Which strain along [001] under uniaxial stress brings Sc2InN3 (I4/mmm) to the target Poisson's ratio?

We want the strain along [001] under uniaxial stress that brings the Poisson's ratio of Sc2InN3 (I4/mmm) to 0.2326, allowing 0.0004 either way. Calculations with PBEsol in Quantum ESPRESSO settle this. The workflow supports runs at -2.4, -1.2, 0, +1.2 and +2.4 % and at no other settings.

Our first run is at 0 % and gives 0.2287. The result is too low, and with just one run the direction is unclear. We therefore try -1.2 %, which gives 0.2314.

That moved in the right direction, though not far enough. The next run is at -2.4 %, further on, and gives 0.2336. This one does not resolve. The target, 0.2326, falls between the results for the neighbouring settings -2.4 % and -1.2 %, and both are outside the tolerance. -2.4 % is the closer of the two, giving 0.2336. A straight-line estimate places the target at about -1.9 %.